**Matching a required bulk modulus within a set of crystals that contain zinc**

This search looked for a crystal among 11 crystals that contain zinc whose bulk modulus was 169 GPa to within 4 GPa. Each candidate was calculated separately with MACE-MPA-0 in MACE 0.3.16. For each candidate, formation energy was available from earlier calculations and is shown here.

| candidate | formation energy (eV/atom) |
|---|---|
| Li4ZnAg2Si (R3m) | −0.24 |
| ZnAlAu (half-Heusler) | −0.28 |
| ZnCuSn2O6 (R3) | −1.45 |
| ZnTe (zinc blende) | −0.50 |
| Mg2ZnPt3 (R-3m) | −0.67 |
| CaZn3Cu2 (Cmmm) | −0.22 |
| Zn4Hg4TeSe3S4 (P3m1) | −0.42 |
| ZnPb3Se4 (Pm-3m) | −0.43 |
| YZnPt (I4mm) | −0.79 |
| MgZn5O6 (C2) | −1.77 |
| ZnBeO2 (Pmn2_1) | −2.13 |

The choice was guided by earlier results for crystals that contain zinc: in most of them, a higher formation energy came with a lower bulk modulus.

Starting with ZnAlAu, the result was 87 GPa. The result was below the target, so the next candidate had a lower formation energy. This was ZnCuSn2O6 (−1.45 eV/atom), which gave 170 GPa. Its result lay close enough to the target of 169 GPa, so this was the crystal that was looked for.